**Searching crystals that contain aluminium for a chosen formation energy**

Here are 10 crystals that contain aluminium. We want one whose formation energy comes to -0.2747 eV/atom, within 0.0200 eV/atom. Candidates are calculated one after another with PET-OMat-S in UPET.

For each candidate, the mean nearest-neighbour distance comes from earlier calculations. They are listed below.

```
candidate     structure  mean nearest-neighbour distance (Å)
AlPtMo6            Pm-3                                2.529
ZnAl4As4Se          R3m                                2.460
Al2Mo            P4/mmm                                2.668
Al2GaInSbAs3         Pm                                2.556
Al6CuPt          P4/mmm                                2.744
GaAlAs2            C222                                2.484
Al6Sb2As3P           C2                                2.496
Mn4AlCuSe8        F-43m                                2.459
TaAlW             P-6m2                                2.698
Al3NiCuPt          Amm2                                2.549
```

The choice of candidates draws on a trend seen in crystals that contain aluminium. There, a larger mean nearest-neighbour distance mostly goes with a higher formation energy.

Starting with GaAlAs2, we get -0.4051 eV/atom. This is below the target. A candidate with a larger mean nearest-neighbour distance should help, and Al3NiCuPt has one, at 2.549 Å. Its result is -0.6116 eV/atom. Against expectation, the result for Al3NiCuPt drifts away from the target. So the mean nearest-neighbour distance is only part of the picture. The search carries on. With the result below the target, we turned to TaAlW, whose mean nearest-neighbour distance of 2.698 Å is larger, and found 0.1901 eV/atom. This is above the target. A candidate with a smaller mean nearest-neighbour distance should help, and Al2GaInSbAs3 has one, at 2.556 Å. Its result is -0.2658 eV/atom. It lies within the tolerance, so this is the crystal that was sought. The search took four runs.